What biaxial strain in its plane brings the minimum direct gap of LaYGeI2 (single layer) to 0.534 eV, within 0.010 eV? This was settled by calculations with PBE, using VASP 6.6.1. Calculations are restricted to the settings -1.5, -0.75, 0, +0.75 and +1.5 %, and no others can be run.

The first run, at 0 %, gave 0.517 eV. Too low a value was obtained, and one run does not show which way to go. A second run at −0.75 % gave 0.464 eV.

The direction was wrong, so the search turned to the other side, to +0.75 %, which gave 0.566 eV. No setting was found that meets the tolerance. The target of 0.534 eV lies between the results for the neighbouring settings 0 % and +0.75 %, but neither is close enough. The closest is 0 %, with 0.517 eV. A straight line between the two results reaches the target at about +0.26 %.